The density of Zn3TeS2 (I-4m2) depends on the biaxial strain in the (001) plane. Using PBE in the unnamed code, we search for the setting that brings it to 4.79 g/cm³, within 0.01 g/cm³. Only the settings -4.5, -3, -1.5 and 0 % can be used in the calculations.

Starting at 0 %, the value comes out as 4.66 g/cm³. It is known that stretching a crystal usually lowers its density. With the present value too low, the search therefore continues with -1.5 %, and the result is 4.72 g/cm³.

From the last two runs, a linear estimate gives about -3.3 %. The next run is made at -3 %, the setting closest to it, with the result 4.79 g/cm³. This result lies within the tolerance of the target, and the search ends here.